The task is to find the pressure at which SiC (P6_3mc) has a maximum zone-centre phonon frequency without LO shift of 937.71 cm⁻¹, to within 3.00 cm⁻¹. The calculations use PBE in VASP. The choice of settings is limited to 0, 5, 10 and 15 GPa.

Starting at 15 GPa gives 956.08 cm⁻¹.
The first result, taken at an end of the range, was too high. This leaves only one direction open. Running with 10 GPa gives 936.65 cm⁻¹.
The result lies within the tolerance, and the target of 937.71 cm⁻¹ is met after two runs.